Finding the share of Sn replaced by Ge at which Sn3Se4S2 (single layer) reaches a target ionisation energy

For Sn3Se4S2 (single layer), the share of Sn replaced by Ge is varied until the ionisation energy comes to 6.09 eV, within 0.02 eV. The calculations use WC in SIESTA 5.4.2. All calculations start from structures previously relaxed with PBEsol. Calculations are limited to 0, 33.3, 50 and 83.3 %.

At 50 %, the result is 5.82 eV. Since one run cannot show the direction, and the value is below the target, the next run is at 33.3 %. It yields 5.94 eV.

The last two results, joined by a straight line, reach the target at about 12 %. At 0 %, the nearest available setting, the result is 6.09 eV. This is within the tolerance, and the search ends after three runs.

All runs from the text above, in order of execution, are collected in the table below.

| share replaced (%) | ionisation energy (eV) |
|---|---|
| 50 | 5.82 |
| 33.3 | 5.94 |
| 0 | 6.09 |